The aim was to find the thickness of a film with (100) faces that brings the mean nearest-neighbour distance of BPS4 (I-4) to 1.9388 Å, within 0.0004 Å. The calculations used PBEsol in GPAW. The calculations are limited to 5.3, 7.9, 10.6 and 13.2 Å.

We started at 7.9 Å and obtained 1.9354 Å.

The result fell short of the target. A second run at 13.2 Å was needed to see which way to move, and it gave 1.9397 Å.

The runs at 7.9 Å and 13.2 Å enclose the target. The next run, at 10.6 Å, gave 1.9386 Å.

This meets the tolerance. In total, the search required three runs.

A complete record of the runs, in the order in which they were made, is given in the table below.

| thickness (Å) | mean nearest-neighbour distance (Å) |
|---|---|
| 7.9 | 1.9354 |
| 13.2 | 1.9397 |
| 10.6 | 1.9386 |